This search covers 10 crystals that contain lithium. We seek a band gap of 2.0 eV within 0.1 eV. Each candidate is calculated in turn with PBE in CP2K. The structures come from an earlier relaxation with PBEsol. The table lists the mean atomic mass of each candidate, which is already known.

```
candidate	structure	mean atomic mass (u)
Li2SO4	Fddd	16
LiMgGa2Ge2	P3m1	53
LiNbSO2	Cc	33
Li2GeO3	Cmc2_1	22
LiInSi2O6	Pmm2	27
Li2W3O9	P-3m1	51
Li6AsN	P-6m2	16
LiScTaS4	P2/m	52
NaLiS2	P-3m1	24
Li4BrCl3	P4/mmm	27
```

In earlier results for crystals that contain lithium, a smaller band gap mostly comes with a higher mean atomic mass. Candidates are chosen with this in mind. The search begins with Li2W3O9, which gives 0.0 eV. Since this is too low, a crystal with a lower mean atomic mass is taken next: LiInSi2O6, with a mean atomic mass of 27 u, which gives 2.0 eV. The tolerance is met. The search is complete after two runs.